Tuning the band gap of AlGaBN3 (Cm) by pressure

At which pressure does the band gap of AlGaBN3 (Cm) come to 2.792 eV, within 0.008 eV? Calculations with HSE06@PBE, run in GPAW 26.7.0, are used to settle this. These calculations start from structures relaxed in a preceding step with r2SCAN+D3(BJ). Runs are possible only at the following settings: 0, 4, 8 and 16 GPa.

The first run, at 0 GPa, gives 2.828 eV.

With the starting setting at the edge of what is available and its result above the target, the search can only proceed in one direction. It moves to 4 GPa, where the calculation returns 2.789 eV.

This result lies within the tolerance around the target of 2.792 eV, so the search stops here after two runs.